This memo reports a search among 8 crystals that contain yttrium for one with an elastic constant C12 of 33 GPa, to within 2 GPa. Candidates are calculated one after another with LDA using GPAW.

Below are the candidates with their mean nearest-neighbour distance, obtained in earlier calculations.

| candidate | mean nearest-neighbour distance (Å) |
|---|---|
| YPtSb (half-Heusler) | 2.802 |
| Li2Y (cubic Laves) | 3.019 |
| Y4As2S3 (P-6m2) | 2.691 |
| RbYS2 (R-3m) | 2.844 |
| KYS2 (R-3m) | 2.807 |
| NaYS2 (R-3m) | 2.734 |
| Y4AsPS3 (P-6m2) | 2.682 |
| Y2Ni2SiTe (R3m) | 2.558 |

Guided by earlier results for crystals that contain yttrium, where a larger mean nearest-neighbour distance mostly came with a lower elastic constant C12, the search picks candidates accordingly. Y2Ni2SiTe was calculated first and gives 66 GPa. Too high. Moving to a larger mean nearest-neighbour distance, the next candidate is NaYS2 (2.734 Å), which gives 32 GPa. The crystal meets the requirement, so no further candidates are checked. Total: two runs.